We searched among 13 films that contain yttrium for one with a band gap of 3.0 eV, within 0.1 eV, calculating the band gap of one candidate at a time with PBE in VASP. Before the search, we gathered the mean nearest-neighbour distance of each candidate from earlier calculations:

```
candidate          crystal structure                     film  mean nearest-neighbour distance (Å)
Y2AlAu2Sn(10-10)                   –   8 Å, Al at the surface                               2.7562
KYS2(11-20)                     R-3m                    4.1 Å                               2.7406
YScAlN3(001)                       –   13 Å, Y at the surface                               2.1049
YTlGe(010)                      Cmcm                   15.5 Å                               2.9699
TbY2(0001)                         –    9 Å, Y at the surface                               3.5177
YAs(001)                           –   12 Å, Y at the surface                               2.8705
YScO3(11-20)                    P3m1                    3.5 Å                               2.0230
YScSb2(001)                        –   12 Å, Y at the surface                               2.9563
LaY(10-10)                      R-3m                    6.4 Å                               3.4064
LuY2Ni3Sb3(11-20)               P3m1                    4.5 Å                               2.5437
LuYV2O8(100)                   I-4m2                    3.6 Å                               1.8116
YZnAsO(100)                   P4/nmm                    4.0 Å                               2.2826
YSc2AlN4(110)                      –  10 Å, Al at the surface                               2.1326
```

Earlier data on films that contain yttrium showed a larger mean nearest-neighbour distance mostly paired with a smaller band gap. The next candidate was chosen with this in mind.

For the first candidate, TbY2(0001), the calculation gave 0.0 eV.

Since the value was below the target, the search moved to a smaller mean nearest-neighbour distance with YSc2AlN4(110), at 2.1326 Å, which gave 0.5 eV.

The last value fell short of the target, so LuYV2O8(100), with its smaller mean nearest-neighbour distance of 1.8116 Å, was calculated next, giving 3.2 eV.

The linear estimate from the last two runs was a mean nearest-neighbour distance of about 1.8354 Å. Among the crystals left, YScO3(11-20), at 2.0230 Å, was nearest, and its calculation gave 3.1 eV.

This crystal met the target within the tolerance, and the search ended after four runs.